## Search over pressure for a target density in Rh (fcc)

At what pressure does the density of Rh (fcc) come to 12.12 g/cm³, within 0.02 g/cm³? To answer this, we ran calculations with PBE in the unnamed plane-wave code at a sequence of settings. The set of settings we were able to run comprises -1, 0, 0.9, 2.1, 4.5, 9 and 22.5 GPa and nothing else.

Our starting point was 0 GPa, where the calculation gave 12.17 g/cm³.

The value obtained so far was too high, and since pressure raises the density, the search moved to −1 GPa, which gave 12.12 g/cm³. That is close enough to the target of 12.12 g/cm³, and no further runs were needed.